Which of these 11 crystals of space group Imm2 has a formation energy of −0.7891 eV/atom, within 0.0400 eV/atom? We calculate the formation energy for one candidate at a time, using PET-OMAD-S+D3(BJ) in UPET.

Here is the mean nearest-neighbour distance for each candidate, as found in earlier calculations:

```
candidate   mean nearest-neighbour distance (Å)
YScGaN3                                    2.17
GaIn2As3                                   2.49
Ga2In3As5                                  2.49
AlGaInP3                                   2.38
Ga2In3AsP4                                 2.43
In3AsP2                                    2.53
GaIn2P3                                    2.40
In5As2P3                                   2.54
GaIn2N3                                    2.01
Al3Sb2P                                    2.45
AlB2N3                                     1.61
```

To choose well, we use what earlier results show for crystals of space group Imm2, namely that a larger mean nearest-neighbour distance mostly comes with a higher formation energy.

For In3AsP2, the first one we try, the formation energy is −0.1426 eV/atom.

The value is above the target. We move to a smaller mean nearest-neighbour distance and pick YScGaN3, with 2.17 Å, which gives −1.3964 eV/atom.

If we draw a straight line through the last two results, the target falls at a mean nearest-neighbour distance of about 2.34 Å. The closest remaining candidate is AlGaInP3 (2.38 Å), which gives −0.3317 eV/atom.

Here the search comes to an end without a hit. To see why, look at the range: based on what we have computed and the rule behind the search, the mean nearest-neighbour distance should sit between 2.17 Å and 2.38 Å. Every candidate still left lies outside it. Of the crystals we did compute, AlGaInP3 came closest, with −0.3317 eV/atom.